Finding the biaxial strain in the (0001) plane that gives Ga2In2Se3S (R3m) a chosen strain normal to the plane

This example asks at which biaxial strain in the (0001) plane the strain normal to the plane of Ga2In2Se3S (R3m) equals 1.048 %, to within 0.100 %. We answer it by calculations in VASP 6.6.1 with PBE+D3(BJ). Calculations are available only at the following settings: -1.6, -0.8, +0.8 and +1.6 %.

A first run at +0.8 % yields -0.599 %. The value so far is too low. Since a crystal that is stretched in a plane usually gets thinner across it, the next setting should lie on the side this indicates, so we try -0.8 %. It gives 0.566 %. Taking the last two runs and joining them with a straight line, we expect the target at roughly -1.46 %. The closest available setting, -1.6 %, gives 1.103 %. This lies close enough to the target, and we stop here.

For reference, the runs described above are collected in the following table, in the order they were carried out.

| strain (%) | normal strain (%) |
|---|---|
| 0.8 | -0.599 |
| -0.8 | 0.566 |
| -1.6 | 1.103 |